Candidates from crystals of space group P31m that contain oxygen with a target lattice parameter c

One candidate at a time, the lattice parameter c of 10 crystals of space group P31m that contain oxygen is calculated with SevenNet-l3i5 in SevenNet 0.13.0 until one comes to 5.1710 Å, within 0.0300 Å. The following table gives the known mean atomic mass of every candidate.

<table>
<tr><th>candidate</th><th>mean atomic mass (u)</th></tr>
<tr><td>MgZn5O6</td><td>37.27</td></tr>
<tr><td>Mg5ZnO6</td><td>23.57</td></tr>
<tr><td>Tl3As5O9</td><td>66.57</td></tr>
<tr><td>MgCd5O6</td><td>56.86</td></tr>
<tr><td>ZnCd5O6</td><td>60.29</td></tr>
<tr><td>Rb3As5O9</td><td>45.59</td></tr>
<tr><td>K3As5O9</td><td>37.41</td></tr>
<tr><td>K6SO5</td><td>28.89</td></tr>
<tr><td>K3Nb3B2O12</td><td>30.48</td></tr>
<tr><td>Cs3As5O9</td><td>53.96</td></tr>
</table>

For crystals of space group P31m that contain oxygen, previous results link a higher mean atomic mass to a larger lattice parameter c in most cases, which informs the next choice.

First calculated: ZnCd5O6, at 5.7403 Å. Too high. The next choice is Rb3As5O9, whose mean atomic mass is lower at 45.59 u. It yields 5.9615 Å. Rb3As5O9 does not follow the rule of thumb: its result moved away from the target. Other factors besides mean atomic mass play a part. To bring the value down, Mg5ZnO6 is taken next, with a lower mean atomic mass of 23.57 u. It gives 5.1678 Å. This is the crystal sought, and the search ends.